Looking for the pressure that puts the density of YSc2TiO6 (R32) at 4.720 g/cm³ to within 0.020 g/cm³, using PBE calculations in VASP. The available settings are limited to 0, 5, 10 and 15 GPa, and the answer must be sought among these.

At 0 GPa the first run comes out at 4.292 g/cm³. The value so far is too low. Since pressure raises the density, the next run uses 10 GPa, which gives 4.608 g/cm³. The linear estimate says about 13.5 GPa. We ran the nearest available setting, 15 GPa, and got 4.731 g/cm³. That matches 4.720 g/cm³ within the tolerance. Search finished.